Goal: find the biaxial strain in the (11-20) plane at which TiCrC2 (R-3m) has a strain normal to the plane of -0.627 % (±0.090 %). All runs used PET-OMAD-S in UPET. Runs are only available at -1.5, -0.75, +0.75 and +1.5 %.

A first run at +1.5 % gives -0.871 %. So far the result is too low. Because a crystal that is stretched in a plane usually gets thinner across it, the setting moves to -0.75 %, which gives 0.397 %.

A linear estimate from the last two runs points to about +1.07 %, so I ran the nearest setting, +0.75 %: -0.422 %. The target of -0.627 % lies between the results for +0.75 % and +1.5 %, which are adjacent settings, yet neither is within the tolerance. +0.75 % comes closest at -0.422 %. Linear interpolation puts the crossing near +1.09 %.